We searched 11 crystals of three elements for a band gap of 1.3 eV (tolerance 0.1 eV), calculating one candidate after another with r2SCAN+rVV10 in the unnamed code.

Previous calculations provide the volume per atom for every candidate, listed below.

| candidate | volume per atom (Å³) |
|---|---|
| CaSiH6 (R-3) | 8.42 |
| Mg3PbO4 (Pm) | 13.73 |
| Bi2Te2Se (R-3m) | 32.98 |
| BaTiO3 (cubic perovskite) | 12.64 |
| YCuCl4 (I-4) | 21.89 |
| YCuF4 (I-4) | 12.15 |
| CaMgF4 (R-3m) | 11.54 |
| BaPtSb (P-6m2) | 29.31 |
| ZrSn2O4 (I-4) | 21.52 |
| Ga2GeO4 (P-42m) | 14.06 |
| Cs2TlF3 (P-6m2) | 24.90 |

Earlier results for crystals of three elements suggest that the band gap is mostly smaller where the volume per atom is larger, and the search uses this as a guide.

For YCuCl4, the first candidate, the band gap is 2.2 eV. Too high. A larger volume per atom should help, so Cs2TlF3 (24.90 Å³) comes next, giving 1.3 eV. That identifies the crystal sought, and no further candidates are needed.